On the pressure required for a prescribed volume per atom of In2AsP (P-4m2)

We determine the pressure at which the volume per atom of In2AsP (P-4m2) reaches 27.1 Å³ to within 0.1 Å³, using SevenNet-l3i5 calculations performed with SevenNet 0.13.0. In the present work, only the settings 0, 1, 2 and 4 GPa were accessible to calculation.

An initial calculation at 0 GPa yields 28.0 Å³.
The value obtained so far is too high. Since pressure lowers the volume per atom, the next run used 2 GPa, which gave 27.1 Å³.
This falls within the tolerance, and the search is accordingly concluded.